Adjusting the strain along [001] under uniaxial stress to obtain a target electronic permittivity for Mg2C (antifluorite)

The aim was to find the strain along [001] under uniaxial stress at which the electronic permittivity of Mg2C (antifluorite) reached 8.528 within 0.010. This was determined from PBEsol calculations in VASP. The grid of settings comprised -3.6, -2.4, -1.2 and 0 % only.

A first calculation was made at −2.4 % and gave 8.610.
The value was too high. To establish which way to proceed, a second run was carried out at −3.6 %, with the result 8.535.
The result met the target of 8.528 within the tolerance, so no further runs were made.